To locate the biaxial strain in the (001) plane at which SiGe2SnO8 (Pmmm) attains a maximum zone-centre phonon frequency without LO shift of 891 cm⁻¹ within 4 cm⁻¹, we performed PBE calculations in VASP 6.6.1 at several settings. Within the present set of calculations, the setting can take only the values -1.5, -0.75, 0, +0.75 and +1.5 %, and values in between are not accessible.

At 0 %, the starting point of the search, the result is 843 cm⁻¹.

Because the value is too low and the direction of the change is not yet known, a second calculation is carried out at -1.5 %, giving 892 cm⁻¹.

The search thus ends at -1.5 %, where the value of 892 cm⁻¹ agrees with the target within the tolerance. It took two runs.

An interpolation between the calculated points indicates that the value would equal 891 cm⁻¹ at roughly -1.469 %.